Minimum direct gap across crystals of space group Imm2: locating a wanted value

Our target is a minimum direct gap of 1.45 eV, with a tolerance of 0.10 eV, somewhere among 12 crystals of space group Imm2. We calculate the candidates one by one with WC in SIESTA. Earlier calculations have already provided the mean nearest-neighbour distance of these candidates. They are listed here.

| candidate | mean nearest-neighbour distance (Å) |
|---|---|
| Al3SbAsP | 2.480 |
| LaScAl2O6 | 1.962 |
| Al2GaAsP2 | 2.396 |
| Ga2S3 | 2.265 |
| Al5As3P2 | 2.411 |
| ZrTi2SnO8 | 1.968 |
| LaLuAl2O6 | 1.978 |
| LaYAl2O6 | 1.985 |
| Zn5TeSeS3 | 2.377 |
| MgZn2Se3 | 2.484 |
| BaSrPb2O6 | 2.273 |
| Ga5As3P2 | 2.403 |

Among crystals of space group Imm2, a larger mean nearest-neighbour distance has mostly gone with a smaller minimum direct gap in earlier results, and the search uses this to choose the next candidate.

1. We start with Al3SbAsP, which gives 1.13 eV.
2. That is too low, so the next candidate has a smaller mean nearest-neighbour distance: Ga5As3P2, with 2.403 Å. It gives 0.85 eV.
3. The result for Ga5As3P2 does not follow the rule of thumb and moves away from the target. We keep in mind that the mean nearest-neighbour distance is not the only factor and go on. Since the value is too low, we pick BaSrPb2O6, whose mean nearest-neighbour distance is smaller at 2.273 Å. The calculation gives 0.39 eV.
4. The result for BaSrPb2O6 moved away from the target, against the rule of thumb, so the mean nearest-neighbour distance is not all that counts. The search goes on. Since the value is too low, we pick LaYAl2O6, whose mean nearest-neighbour distance is smaller at 1.985 Å. The calculation gives 4.06 eV.
5. The target lies below this result, so the search continues with Ga2S3, which has a larger mean nearest-neighbour distance of 2.265 Å. It yields 1.42 eV.

Its result is within the tolerance, so the search stops here with this crystal as the answer.